For TaMo2N3 (P-3m1), the lattice parameter a depends on the pressure. The aim is to find the setting that gives 3.1051 Å within a tolerance of 0.0010 Å, and r2SCAN calculations in VASP 6.6.1 are used for this. Only a limited set of settings is available for the calculations, namely 0, 3, 6 and 9 GPa.

The first run, at 0 GPa, gives 3.1199 Å.

It is known that pressure usually shortens the lattice parameters. With the current value too high, the setting is therefore moved to 6 GPa, and 3.1045 Å is obtained. The target of 3.1051 Å is thus met within the tolerance, and the search is complete after two runs.